The target is a volume per atom of 32.37 Å³ (within 0.06 Å³) for CdHgTeSe (P3m1). Calculations with PBE+SOC in the unnamed plane-wave code locate the required biaxial strain in the (0001) plane. The accessible settings are limited to -3, -2, -1 and 0 %.

A first calculation at −3 % returns 31.99 Å³.

Because stretching a crystal usually gives it more volume, a result that is too low points to −2 % as the next setting. This run gives 32.40 Å³. Agreement with the target of 32.37 Å³ is within the tolerance, which concludes the search after two runs.